We determine the isotropic strain at which the volume per atom of ZrO2 (Pca2_1) reaches 11.48 Å³ within 0.09 Å³, using PBEsol calculations in the unnamed code. The accessible settings are limited to -2.96, 0, +1.39 and +1.68 %.

A first calculation at 0 % returns 11.22 Å³. Because a stretched lattice has more volume per atom, a result that is too low points to +1.39 % as the next setting. This run gives 11.69 Å³. For the target of 11.48 Å³, the two neighbouring settings 0 % and +1.39 % give results on either side, both outside the tolerance. Closest among them is +1.39 %, with 11.69 Å³. Drawing a straight line between the two results gives about +0.77 %.